Finding the pressure that gives GaCuO2 (Cmc2_1) a desired lattice parameter b

For GaCuO2 (Cmc2_1), the pressure is sought at which its lattice parameter b comes to 5.874 Å, within 0.003 Å, by means of PET-OMat-S calculations performed with UPET. Calculations are available only at 0, 2.5, 5, 7.5 and 10 GPa, so the answer can be given only in terms of these settings.

At 5 GPa, the initial run produces 5.887 Å.

Since the result is too high and the direction of change is not yet known, a second run is carried out at 2.5 GPa, which yields 5.875 Å. The result is thus within the tolerance, which concludes the search after two runs.